Films that contain tin: selection by electron affinity

Question: which of 10 films that contain tin has an electron affinity of 3.101 eV, within 0.040 eV? The electron affinity is calculated with PBEsol in SIESTA, one candidate at a time. Structures: relaxed with r2SCAN prior to the calculations reported here. Table: band gap of the candidates, from earlier calculations.

| candidate | crystal structure | film | band gap (eV) |
|---|---|---|---|
| Ge3Sn(11-20) | R3m | 4.2 Å, H-capped | 1.78 |
| SrSnS2(010) | P2_1/c | 17.5 Å | 1.51 |
| SrAlSnH(11-20) | P3m1 | 4.5 Å | 0.44 |
| SnC(110) | zinc blende | 5.3 Å, H-capped | 2.29 |
| Si2Ge3Sn(11-20) | P3m1 | 6.1 Å, H-capped | 1.52 |
| NaSnP(11-20) | P6_3mc | 3.9 Å | 0.84 |
| Sn3TeSeS(11-20) | P3m1 | 8.5 Å | 0.83 |
| GeSn(10-10) | wurtzite | 3.7 Å, H-capped | 1.50 |
| BaSnS2(010) | P2_1/c | 18.1 Å | 1.84 |
| WSnO4(110) | I4_1md | 4.8 Å | 3.42 |

Among films that contain tin, a larger band gap mostly goes with a smaller electron affinity, according to earlier results. The choice of the next candidate follows this trend. Run 1: BaSnS2(010), electron affinity 1.807 eV. The result is too low. SrAlSnH(11-20), with a smaller band gap of 0.44 eV, follows and gives 3.094 eV. With a deviation from 3.101 eV inside the tolerance, this crystal is the one sought.